Searching crystals of space group P4/mmm for a chosen volume per atom

This entry searches 16 crystals of space group P4/mmm for a volume per atom of 11.8 Å³. A deviation of 0.8 Å³ is accepted. Each candidate is calculated in turn with r2SCAN in VASP.

For each candidate, the mean atomic mass is known in advance:

| candidate | mean atomic mass (u) |
|---|---|
| Ba2SrPbO | 117.1 |
| TiPbTeO2 | 82.9 |
| NbCu6Mo | 71.3 |
| KPb | 123.1 |
| TaO2F | 58.0 |
| CuAgPt2 | 140.4 |
| BaSrTaSnO6 | 62.1 |
| CaSn2Pb | 121.2 |
| NiRuSi2 | 54.0 |
| CuPd2Sn | 98.8 |
| RbWP2F | 70.1 |
| Cs2NaYCl6 | 59.0 |
| HfTi2NbN4 | 52.9 |
| Rb2AlTlCl6 | 61.5 |
| ZrNbMo2N4 | 54.0 |
| MgZnAu6 | 158.9 |

Among crystals of space group P4/mmm, a higher mean atomic mass mostly goes with a larger volume per atom. This rule comes from earlier results. It is used to pick the next candidate.

The first candidate is MgZnAu6. Its volume per atom comes out as 17.0 Å³.

The value is too high. The search moves to a lower mean atomic mass. For CuAgPt2, with 140.4 u, the result is 15.0 Å³.

The last two results, joined by a straight line, suggest a mean atomic mass of about 110.8 u. Among those left, Ba2SrPbO (117.1 u) is closest, and it gives 31.9 Å³.

The result for Ba2SrPbO moved away from the target. This runs against the rule of thumb. So the mean atomic mass is not all that counts. The search goes on. With the value above the target, the search moved to NiRuSi2, a crystal with a lower mean atomic mass (54.0 u), which gives 11.7 Å³.

This result meets the target of 11.8 Å³. The search ends with this crystal.